# ZnO (wurtzite): the biaxial strain in the (11-20) plane required for a given minimum direct gap

The biaxial strain in the (11-20) plane at which the minimum direct gap of ZnO (wurtzite) reaches 2.459 eV, within 0.004 eV, was determined by calculations with HSE06@PBE in GPAW 26.7.0. Structural relaxation had been carried out beforehand with PBE. Only -1, 0, +1 and +2 % are available as settings for these runs.

The first run, at 0 %, gave 2.449 eV. Too low a value was obtained, and one run does not show which way to go. A second run at -1 % gave 2.459 eV. The tolerance is met by this value, so the search was concluded.